For LaZnPO (P4/nmm), which biaxial strain in the (100) plane gives a strain normal to the plane of -0.267 % within 0.040 %? Calculations with PET-OMAD-S in UPET 0.3.1 answer this. Results can be obtained only for -1, -0.5, +0.5 and +1 %.

At -0.5 %, the first calculation gives 0.206 %. Current result: too high. From physics, a crystal that is stretched in a plane usually gets thinner across it. So the search moves to +1 %. Result: -0.447 %. A straight line through the last two runs reaches the target at about +0.59 %. The nearest available setting is +0.5 %. It gives -0.256 %. The target was -0.267 %. This result is within the tolerance, so the search stops.